The aim is to find the shear strain between [1-100] and [11-20] at which Al5GaN6 (P3m1) has a band gap of 3.23 eV to within 0.01 eV, using PBEsol in VASP 6.6.1. We can carry out calculations at 0, +1.5, +3 and +4.5 %, and at no other settings.

The first run, at 0 %, gives 3.42 eV.
Starting from an extreme setting gave a value above the target. That leaves only the settings on one side, and +3 % comes next, at 3.30 eV.
Linearly, the target should lie near +4.7 %. The closest setting available is +4.5 %, and it gives 3.24 eV.
That meets the tolerance, and the search finishes after three runs.